The question is which strain along [001] under uniaxial stress gives In2AsP (P-4m2) a transverse strain of 0.7 %, allowing a deviation of 0.1 %. I answer it with GPAW, at the PBEsol level. Calculations can be done at -2, -1, +1 and +2 % and at no other settings.

The first run, at -1 %, gives 0.4 %.

The value so far is too low. Since a crystal that is stretched in one direction usually shrinks across it, I move to -2 %, which gives 0.7 %. The result falls inside the tolerance, and I stop the search at this point.